Here we look for a crystal with a density of 5.04 g/cm³, within 0.08 g/cm³, among 10 crystals that contain indium. One candidate at a time is calculated with rev-vdW-DF2 using VASP 6.6.1.

Before starting, here is the mean atomic mass of each candidate, which is already known.

\begin{tabular}{lr}
\hline
candidate & mean atomic mass (u) \\
\hline
In2Bi2Te3S3 (Pm) & 113 \\
InS (P-6m2) & 73 \\
InPbSe (R-3m) & 134 \\
Al2In3Sb5 (I-4m2) & 101 \\
Ga2InTeSe2 (Cm) & 90 \\
Ga2InBN4 (P3m1) & 40 \\
In2CuAgSe4 (I-4) & 90 \\
Ga7InSe8 (Cm) & 77 \\
Ga3In5Te8 (P3m1) & 113 \\
InB4P5 (R3m) & 31 \\
\hline
\end{tabular}

Earlier results for crystals that contain indium show that those with a higher mean atomic mass mostly have a higher density. We can use this to guide the choice.

Starting with Ga3In5Te8, the calculation yields 5.48 g/cm³. Because the result is too high, we choose Al2In3Sb5, whose mean atomic mass of 101 u is lower. Its result is 5.03 g/cm³. Here we have found the crystal we wanted, after two runs.